Finding the strain along [010] under uniaxial stress that gives Ni3PdRu4Si4 (Pm) a chosen uniaxial stress

The strain along [010] under uniaxial stress is adjusted until the uniaxial stress of Ni3PdRu4Si4 (Pm) lies within 0.300 GPa of 1.106 GPa. Each run uses PBEsol as implemented in VASP 6.6.1. The calculations are available only at the following settings: -1, -0.5, +0.5 and +1 %.

The first run, at −1 %, gives −2.627 GPa.

It is known that more stretching needs more tensile stress. With the current value too low, this fixes the side on which the next setting lies. The run at −0.5 % gave −1.321 GPa.

A straight line through the last two runs reaches the target at about +0.43 %. The nearest available setting is +0.5 %, which gives 1.265 GPa.

This result lies within the tolerance, so the search ends here.

For reference, the following table gathers the runs in their original order.

```
strain (%)  uniaxial stress (GPa)
−1                         −2.627
−0.5                       −1.321
0.5                         1.265
```